To find, among 11 crystals that contain aluminium, the one with an effective hole mass of 0.5 mₑ, within 0.1 mₑ, I calculated the candidates one by one using r2SCAN in the unnamed plane-wave code. For each candidate, the band gap is known from earlier calculations. Here they are:

| candidate | structure | band gap (eV) |
|---|---|---|
| Al3GaHg2Se4 | Cm | 1.746 |
| SrZrAl2O6 | I-42m | 3.275 |
| LiAl2AgSe4 | I-4 | 2.612 |
| LaLu3Al4O12 | Im-3m | 3.733 |
| Zn2AlGaIn2O8 | R3m | 2.011 |
| MgHfAl2O6 | R32 | 4.529 |
| Al3Ga2AsP4 | R3m | 1.734 |
| Al2Au2SeS3 | C2 | 2.240 |
| Y2Sc3AlN6 | C2/m | 0.598 |
| AlGaInAs3 | Cc | 1.124 |
| Al3GaSbAs2P | Pm | 0.860 |

In earlier results for crystals that contain aluminium, the ones with a larger band gap mostly have a larger effective hole mass too, so I picked candidates with that in mind.

1. The search began with LaLu3Al4O12, at 0.8 mₑ.
2. This was too high, which called for a smaller band gap. I chose SrZrAl2O6 at 3.275 eV, and the result was 1.0 mₑ.
3. SrZrAl2O6 did not behave as the rule of thumb suggested and moved the result away from the target. Evidently the band gap is not the whole story, and I kept going. Since the result was above the target, I moved to Al3GaHg2Se4, with a smaller band gap of 1.746 eV, and got 0.6 mₑ.

That matches 0.5 mₑ, so this crystal is the one the search was after.